The task is to find the biaxial strain in the (0001) plane at which CrB2 (P6/mmm) has a density of 5.500 g/cm³, to within 0.006 g/cm³. The density is calculated with PBEsol in VASP 6.6.1. Only the settings -1.5, 0, +1.5 and +3 % are available for the runs, so the answer has to be one of these.

Starting at 0 %, we obtain 5.511 g/cm³. The value so far is too high. Since stretching a crystal usually lowers its density, the next setting to try is +3 %, which gives 5.416 g/cm³.

Since the target falls between the values found at 0 % and +3 %, we try +1.5 %, which lies between them, and obtain 5.497 g/cm³. This is within the tolerance of the target, so the search ends here. If we interpolate between the runs, exactly 5.500 g/cm³ corresponds to about +1.18 %.